One candidate at a time, r2SCAN calculations in VASP give the maximum zone-centre phonon frequency without LO shift of 8 crystals of space group F-43m that contain silver, until one reaches 173.06 cm⁻¹ within 2.00 cm⁻¹.

Values of the volume per atom, known from earlier calculations, are available for every candidate:

```
candidate  volume per atom (Å³)
CuAgPdSb                  16.81
AgAu2Pt                   16.95
Cu2AgSb                   16.60
AlCuAgPd                  14.29
InAgAu2                   18.43
InCu2Ag                   15.49
CuAgPdBi                  18.01
InCd2Ag                   21.53
```

The choice of candidate follows a trend from earlier results for crystals of space group F-43m that contain silver: where the volume per atom is larger, the maximum zone-centre phonon frequency without LO shift is mostly lower.

The search starts with CuAgPdSb, which gives 138.26 cm⁻¹. The result lies below the target. Next is InCu2Ag, whose volume per atom of 15.49 Å³ is smaller, and the calculation gives 172.09 cm⁻¹. This crystal meets the target of 173.06 cm⁻¹, found after two runs.